The aim is a crystal among 11 crystals of space group P-3m1 whose elastic constant C33 is 118.85 GPa, within 10.00 GPa. The elastic constant C33 is obtained with PET-OMat-S in UPET 0.3.1 for one candidate after another. Earlier calculations give the volume per atom for every candidate, as listed below.

```
candidate  volume per atom (Å³)
HfNbAlC                    15.8
TaRu9W2                    14.5
Cu2AuSn3                   20.8
ZrV2N3                      9.9
Ti2NbN3                    10.1
NiRh2Ge3                   14.3
Bi2SbS3                    24.7
Al2InN3                     9.9
Co3Ni2                     10.8
Nb2AlAsS4                  19.1
LiAgB2C2                    8.9
```

For crystals of space group P-3m1, earlier results link the volume per atom to the elastic constant C33: where the volume per atom is larger, the elastic constant C33 is mostly lower. The choice of candidates follows this.

1. First, LiAgB2C2 is calculated: 176.83 GPa.
2. With the value too high, the next candidate is Co3Ni2, with a larger volume per atom (10.8 Å³). It yields 335.45 GPa.
3. Contrary to the rule, Co3Ni2 leads away from the target. The volume per atom alone does not decide the outcome, and the search continues. With the value too high, the next candidate is Nb2AlAsS4, with a larger volume per atom (19.1 Å³). It yields 235.53 GPa.
4. The target lies below this value, so Bi2SbS3, at a larger volume per atom of 24.7 Å³, is calculated next: 54.35 GPa.
5. This is too low, so a crystal with a smaller volume per atom is next: Cu2AuSn3, at 20.8 Å³. It gives 121.62 GPa.

This crystal satisfies the target, and no further candidates are needed.